Which pressure gives Ni3Sn2S2 (R-3m) the density we want

Here's the question. At what pressure does the density of Ni3Sn2S2 (R-3m) reach 8.473 g/cm³, within 0.060 g/cm³? We answer it with LDA calculations in VASP 6.6.1. Runs are possible at 0, 5, 10, 15 and 20 GPa. That's the full list.

Start with 0 GPa. It comes out at 7.377 g/cm³. Our value is too low. Because pressure raises the density, the next step is 5 GPa. It gives 7.726 g/cm³. Draw a straight line through the last two runs. It hits the target at about 15.7 GPa. The nearest setting we can use is 15 GPa. There we get 8.262 g/cm³. Put a straight line through those two points. The target sits at roughly 18.9 GPa. We run 20 GPa, the nearest setting, and get 8.483 g/cm³. So the answer is 20 GPa, with 8.483 g/cm³. We needed four runs to get there.